### Biaxial strain in the (001) plane and the mean nearest-neighbour distance of Cd5HgS6 (Cm): locating a target value

We want the mean nearest-neighbour distance of Cd5HgS6 (Cm) to be 2.5310 Å, within 0.0005 Å. The question is which biaxial strain in the (001) plane gives this. Calculations with PBEsol in VASP 6.6.1 answer it. A calculation is possible at 0, +0.5, +1 and +1.5 %, but at no other setting.

The first setting is 0 %. The value there is 2.5272 Å. The value so far is too low. We know that stretching a crystal usually moves its atoms apart. So the next setting is +1 %, on the side this points to. It gives 2.5340 Å. Draw a straight line through the last two results. It meets the target near +0.56 %. We run at +0.5 %, the closest setting. The result is 2.5311 Å. That is within the tolerance, and no further run is needed.